The volume per atom of SiO2 (Cc) should reach 14.11 Å³, within 0.03 Å³. The strain along [010] under uniaxial stress needed for this is found from non-SCC DFTB calculations in DFTB+. Calculations are available only at the following settings: -3.6, -2.4, -1.2 and 0 %.

The first run, at 0 %, gives 14.30 Å³. The result is too high, and because stretching a crystal usually gives it more volume, the next setting is −2.4 %. It yields 13.92 Å³. A linear estimate from the last two runs points to about −1.2 %. The closest setting available is −1.2 %, which gives 14.12 Å³. With 14.12 Å³ at −1.2 %, the target of 14.11 Å³ is met after three runs.